The task: find the pressure at which CsBiF4 (R-3m) has a lattice parameter c of 22.2601 Å, to within 0.0400 Å. Each run is a PBEsol calculation in VASP 6.6.1. Keep in mind that runs can be done at 0, 1.5, 3 and 6 GPa and nowhere in between.

The first run, at 3 GPa, gives 22.6365 Å. The current value is too high. Since pressure usually shortens the lattice parameters, we choose 6 GPa, and the result is 22.2738 Å. This meets the target within the tolerance, and the search ends.